Task: find the share of Cl replaced by Br that gave CsRbPdCl6 (F-43m) a formation energy of −1.2962 eV/atom, to within 0.0070 eV/atom. The calculations were done with r2SCAN in VASP. Calculations were limited to the settings 0, 16.7, 50, 83.3 and 100 %.

The first run, at 16.7 %, gave −1.4034 eV/atom. The value was too low. Since one run could not tell us the direction, we tried 50 % next and obtained −1.3573 eV/atom. Treating the last two results as lying on a straight line gave an estimate of about 94 %, so the next run was made at 100 %, yielding −1.2936 eV/atom. This fell within the tolerance, so the search was complete after three runs.